# Searching crystals of four elements for a target density

The target is a density of 9.41 g/cm³, within 0.20 g/cm³. There are 12 crystals of four elements to choose from. Candidates are calculated one by one, using SevenNet-0 in SevenNet. The table below shows the known mean atomic mass of each candidate.

\begin{tabular}{lr}
\hline
candidate & mean atomic mass (u) \\
\hline
Ti2AlAgO6 (P4/mmm) & 32.7 \\
LiZr2BiO6 (P4/mmm) & 49.4 \\
Hf2TiSnO8 (P2) & 54.3 \\
Ti2NbAl5Co4 (Pm) & 46.6 \\
ZrTi2PbO6 (P4/mmm) & 49.0 \\
SrSc2ZrO6 (P4/mmm) & 36.5 \\
AlCoAgRu (F-43m) & 73.7 \\
Sr2SnPbO6 (Fm-3m) & 59.7 \\
LaScSb2O6 (R3m) & 52.3 \\
In2NiCuAg4 (Pmm2) & 97.9 \\
LaY2AlO6 (R3) & 44.0 \\
NbAgWO6 (R3) & 53.4 \\
\hline
\end{tabular}

The choice is guided by earlier results. In crystals of four elements, the mean atomic mass and the density mostly rise together. A higher mean atomic mass points to a higher density. Start with NbAgWO6. The calculation gives 6.55 g/cm³. The result is below the target. A crystal with a higher mean atomic mass is needed. AlCoAgRu has a mean atomic mass of 73.7 u, and it gives 8.45 g/cm³. Too low. The next candidate needs a higher mean atomic mass. That is In2NiCuAg4, at 97.9 u. Its result is 9.49 g/cm³. This crystal meets the target of 9.41 g/cm³. The search is complete.